### Finding the share of S replaced by Se at which HgSbS3 (single layer) has the required band gap

PBE calculations in GPAW are used to find at which share of S replaced by Se the band gap of HgSbS3 (single layer) equals 1.29 eV, within 0.03 eV. The crystal structures had been relaxed with PBEsol before these calculations. Calculations can be carried out only at the following settings: 0, 33.3, 66.7, 83.3 and 100 %.

At 100 %, the first run gives 0.61 eV.

Because the opening run used the extreme setting and fell short of the target, the remaining options all lie on one side of it. Next in line is 66.7 %, with a result of 0.80 eV.

The last step went the right way but not far enough, so the next run is at 33.3 %, further on. It gives 1.06 eV.

Drawing a straight line through the last two results points to about 4 %. At 0 %, the nearest setting available, the result is 1.28 eV.

This meets the target of 1.29 eV within the tolerance, and no further runs are needed after four runs.